I search for the share of Al replaced by In that gives Al (fcc) a density of 5.3 g/cm³, within 0.2 g/cm³. The runs use SevenNet-0 in SevenNet. I can run the calculations at 0, 25, 50, 75 and 100 % and at no other settings.

The first run, at 25 %, gives 4.2 g/cm³.

That falls short of the target, but one run alone does not show which way to go. At 0 % I get 2.7 g/cm³.

Drawing a straight line through the last two results, I expect the target near 43 %. I run the nearest available setting, 50 %, and get 5.3 g/cm³.

That result is close enough to 5.3 g/cm³, and the search ends after three runs.